**CrSe (wurtzite): solving for the strain along [0001] under uniaxial stress that yields a given volume per atom**

The question here is at which strain along [0001] under uniaxial stress the volume per atom of CrSe (wurtzite) reaches 24.448 Å³, within 0.002 Å³. We answer it with PBE calculations in VASP. Only the following settings are available for runs: -2, -1, 0, +1 and +2 %.

We start at 0 % and get 24.477 Å³. That is too high, and one run does not tell us which way to go, so we try -1 % next. It gives 24.503 Å³.

A linear estimate from the last two runs suggests +1.1 %. The nearest setting on offer is +1 %, and it gives 24.454 Å³. The last step went the right way but not far enough, so we go further, to +2 %. It gives 24.444 Å³. The search ends without a match. The target 24.448 Å³ lies between the results for +1 % and +2 %, which are neighbouring settings, but neither result is within the tolerance. The closest is +2 %, with 24.444 Å³. A straight line between the two results reaches the target at about +1.6 %.